The aim is to find the biaxial strain in the (0001) plane at which Zr2NCl (P-6m2) has a Fermi velocity of 3.763 ×10⁵ m/s to within 0.030 ×10⁵ m/s. Each run is a PBE calculation in VASP. Only -1.2, 0, +1.2 and +2.4 % can be used as settings for the runs.

The search begins at 0 %, with a result of 3.965 ×10⁵ m/s.

The result is above the target. A run at +1.2 % shows which way to move, giving 3.763 ×10⁵ m/s.

This meets the target within the tolerance, which ends the search.